# The strain along [0001] under uniaxial stress required for a target minimum direct gap of SiC (wurtzite)

At which strain along [0001] under uniaxial stress does the minimum direct gap of SiC (wurtzite) reach 5.019 eV, within 0.007 eV? HSE06@PBE calculations in GPAW answer this. Relaxation of the crystal structures was done first, with PBE. Calculations are available only at the following settings: -1, -0.5, 0, +0.5 and +1 %.

At 0 %, the first run yields 5.041 eV. A second run is needed to find the direction, since the value is too high. At +1 % it gives 5.110 eV. A linear estimate from the last two runs points to about -0.32 %. The closest setting available is -0.5 %, which gives 5.005 eV. The target of 5.019 eV falls between the results for -0.5 % and 0 %, which are neighbours among the available settings. Neither result is within the tolerance, so the search ends without a match. The nearest value, 5.005 eV, comes from -0.5 %, and linear interpolation places the target at about -0.31 %.